The question is at which thickness of a film with (100) faces the minimum direct gap of ZrO2 (P4_2/nmc) reaches 3.47 eV, within 0.04 eV. I answered it with PBE calculations in Quantum ESPRESSO. Calculations can only be done at 5.4, 9.1, 12.7 and 16.3 Å.

At 5.4 Å, the first calculation gives 2.65 eV.

The opening run was at the limit of the settings and gave too low a value. All other settings are therefore on the same side, and 12.7 Å came next. It returned 3.34 eV.

The direction was right, but the step was too small. Going further to 16.3 Å gives 3.45 eV.

With this result inside the tolerance, the search is complete after three runs.